# A crystal with a chosen density of states near the Fermi level from among crystals that contain sulfur

This section follows a search among 9 crystals that contain sulfur for a density of states near the Fermi level of 0.53 states/eV per atom, within 0.02 states/eV per atom, in which the candidates are calculated one at a time with rev-vdW-DF2 in VASP. All structures had first been relaxed with r2SCAN+D3(BJ), and the present calculations were carried out on these relaxed structures. What is known in advance is the mean atomic mass of each candidate, set out below.

| candidate | structure | mean atomic mass (u) |
|---|---|---|
| ReTeS | R3m | 115.29 |
| Nb3SeS5 | R3 | 57.55 |
| HfWS4 | P-6m2 | 81.76 |
| Ti3SeS5 | R3 | 42.54 |
| ReMoSeS3 | Pm | 76.22 |
| NbWS4 | P-6m2 | 67.50 |
| ReWS4 | P-6m2 | 83.05 |
| SnTeS | R3m | 92.79 |
| TiSnSe3S | P3m1 | 72.59 |

Earlier results for crystals that contain sulfur show that those with a higher mean atomic mass mostly have a higher density of states near the Fermi level as well, and this guides the choice among the candidates.

1. Taking ReWS4 as the first candidate, we obtain a density of states near the Fermi level of 0.61 states/eV per atom.
2. Being too high, this points towards a lower mean atomic mass. The candidate ReMoSeS3, with a mean atomic mass of 76.22 u, gives 0.52 states/eV per atom.

That agrees with 0.53 states/eV per atom within the tolerance, so this crystal is the one we were looking for.